**Finding the biaxial strain in the (001) plane that gives ZnSnSb2 (I-42d) a target density**

We look for the biaxial strain in the (001) plane that brings the density of ZnSnSb2 (I-42d) to 5.378 g/cm³, with a tolerance of 0.009 g/cm³. Each run uses PBEsol in CP2K. You can run the calculation only at -1.2, 0, +1.2 and +2.4 %.

At +1.2 %, the first calculation yields 5.442 g/cm³. So far the result is too high. We know that stretching a crystal usually lowers its density. This tells us which side to search, and the next run uses +2.4 %, which gives 5.381 g/cm³. That meets the target within the tolerance. The search ends here, after two runs.